Searching among crystals of space group P6_3/mmc for a given mean nearest-neighbour distance

This section searches 8 crystals of space group P6_3/mmc for a crystal with a mean nearest-neighbour distance of 2.16 Å, to within 0.02 Å. Each candidate in turn is calculated in the unnamed plane-wave code with HISS. The following table gives the mean atomic mass, known already, for all candidates.

```
candidate  mean atomic mass (u)
NbRu3                     99.03
MoN                       54.98
LiNbO2                    32.96
Ru3W                     121.76
MoP                       63.46
MoAs                      85.44
Ru3Mo                     99.79
MoC                       53.98
```

Earlier results for crystals of space group P6_3/mmc show that those with a higher mean atomic mass mostly have a larger mean nearest-neighbour distance. This trend guides the choice of candidates. The search starts with LiNbO2. Its mean nearest-neighbour distance is 2.11 Å. With the last value too low, MoC is taken next, as its mean atomic mass (53.98 u) is higher. The calculation yields 2.17 Å. With this result inside the tolerance, the search among the crystals stops here.